### Matching a wanted volume per atom within crystals of space group I-42m that contain oxygen

The task is to find a volume per atom of 11.31 Å³, within 0.10 Å³, among 12 crystals of space group I-42m that contain oxygen. Candidates are calculated one at a time using PBEsol in GPAW. For every candidate, the mean atomic mass is known beforehand and given below.

```
candidate   mean atomic mass (u)
BaZrAl2O6                     38
KScHf2O6                      54
Zr2HfNbO8                     48
ZrSn3O8                       48
HfAl2PbO6                     54
BaHfAl2O6                     47
BaTiAl2O6                     34
Ba6SiGeO10                    60
BaCaHf2O6                     63
ZrHf3O8                       63
Zr3HfO8                       48
LaSn2O6                       52
```

In earlier results for crystals of space group I-42m that contain oxygen, the mean atomic mass and the volume per atom mostly rose together, with a higher mean atomic mass matching a larger volume per atom. This informs which candidate comes next.

The first result, for Ba6SiGeO10, is 16.81 Å³. Since the value is above the target, we turn to BaTiAl2O6, with a lower mean atomic mass of 34 u. It returns 10.56 Å³. From the last two results, a linear estimate points to a mean atomic mass of roughly 37 u. Among those left, BaZrAl2O6 is closest with 38 u. It returns 10.73 Å³. Linear estimate from the last two results: a mean atomic mass of about 52 u. The nearest remaining candidate, LaSn2O6 at 52 u, gives 14.26 Å³. This is too high, so the next candidate has a lower mean atomic mass: BaHfAl2O6, with 47 u. It gives 10.73 Å³. Too low. The next choice is ZrSn3O8, whose mean atomic mass of 48 u is higher, and its result is 11.33 Å³. With this, the crystal that was looked for is found.